At which biaxial strain in the (010) plane does the density of Zn3Ag3Sn2 (Pm) come to 8.29 g/cm³, within 0.01 g/cm³? Calculations with r2SCAN in VASP 6.6.1 are used to answer this. Results can be obtained for -0.5, 0, +0.5 and +1 %, and for no setting in between or beyond.

Starting at 0 %, the result is 8.32 g/cm³. The value so far is too high. Since stretching a crystal usually lowers its density, the next setting is +1 %, which gives 8.26 g/cm³. From a straight line through the two latest points, the target lies at about +0.50 %. At +0.5 %, the nearest setting, the result is 8.29 g/cm³. The value falls inside the tolerance, which ends the search.